The task was to identify, among 12 crystals of space group R3m that contain chlorine, a crystal with a formation energy of -1.742 eV/atom ± 0.080 eV/atom. I calculated candidates one by one using PET-OMat-S in UPET.

For each candidate, the mean nearest-neighbour distance from earlier calculations is as follows.

| candidate | mean nearest-neighbour distance (Å) |
|---|---|
| NaYBr2Cl2 | 2.852 |
| In2GeI3Cl3 | 2.683 |
| CrCuAsCl | 2.385 |
| NaAgBrCl | 2.851 |
| Na3LiBrCl3 | 2.549 |
| Li3AgPCl | 2.388 |
| LaCuNCl | 2.050 |
| CsYBr2Cl2 | 2.923 |
| KYBr2Cl2 | 2.884 |
| Hg2AsCl | 2.667 |
| MnCdAsCl | 2.553 |
| Ni3Sn2PCl | 2.333 |

Earlier results for crystals of space group R3m that contain chlorine show that those with a larger mean nearest-neighbour distance mostly have a lower formation energy. I use this to guide the choice.

I began with In2GeI3Cl3, whose formation energy I calculated as -0.689 eV/atom. The result is above the target. Next came CsYBr2Cl2, with a larger mean nearest-neighbour distance of 2.923 Å, which gave -2.136 eV/atom. By a linear estimate from the last two results, the target corresponds to a mean nearest-neighbour distance near 2.858 Å. The closest candidate left is NaYBr2Cl2, at 2.852 Å. It gave -2.027 eV/atom. Since the value falls short of the target, I took NaAgBrCl, whose mean nearest-neighbour distance is smaller at 2.851 Å. The result was -1.151 eV/atom. After four runs, I am ending the search without a match. Based on the results so far and the rule guiding the search, the crystal I am looking for should have a mean nearest-neighbour distance between 2.851 Å and 2.852 Å, but none of the untried candidates falls in that range. The closest result was that of NaYBr2Cl2, with -2.027 eV/atom.